The task is to find a crystal among 9 crystals that contain gallium whose maximum zone-centre phonon frequency without LO shift is 303 cm⁻¹. A deviation of 20 cm⁻¹ is allowed. We calculate one candidate after another with PBE in VASP 6.6.1. For each candidate, the mean nearest-neighbour distance is already known from previous calculations. The table collects them.

\begin{tabular}{lr}
\hline
candidate & mean nearest-neighbour distance (Å) \\
\hline
GaInCdO4 (R3m) & 2.067 \\
GaCuS2 (I-42d) & 2.316 \\
Ga3B2SbAs4 (R3m) & 2.290 \\
Al2Ga3Sb5 (R3m) & 2.693 \\
GaTlSeS (P4/mmm) & 2.812 \\
GaAs (zinc blende) & 2.490 \\
Ga2InN3 (P-3m1) & 2.187 \\
GaBPN (P3m1) & 1.786 \\
GaInAsP (Pmm2) & 2.486 \\
\hline
\end{tabular}

For crystals that contain gallium, earlier results link two properties. A larger mean nearest-neighbour distance mostly comes with a lower maximum zone-centre phonon frequency without LO shift. We pick candidates with this in mind.

We begin with Ga3B2SbAs4, which gives 630 cm⁻¹. This is too high. So we pick a crystal with a larger mean nearest-neighbour distance: GaTlSeS, with 2.812 Å. It gives 179 cm⁻¹. The last two results give a linear estimate. The target should lie at a mean nearest-neighbour distance of about 2.668 Å. Among those left, Al2Ga3Sb5 is closest at 2.693 Å. It yields 314 cm⁻¹. This is the crystal we were looking for. The search stops here.